Share of Ga replaced by In required for a target mean nearest-neighbour distance in AlGa4As4P (Imm2)

At which share of Ga replaced by In does the mean nearest-neighbour distance of AlGa4As4P (Imm2) reach 2.49 Å, within 0.01 Å? This is answered with r2SCAN calculations in VASP 6.6.1. The available settings are limited to 0, 25, 50, 75 and 100 %.

At 50 % the result is 2.46 Å. Too low. With one run the direction is unknown, so a second run is made at 100 %: 2.55 Å. By a linear estimate the target lies at about 67 %. The next run is at the nearest available setting, 75 %: 2.49 Å. The target is 2.49 Å, and this result is within tolerance. The search ends after three runs.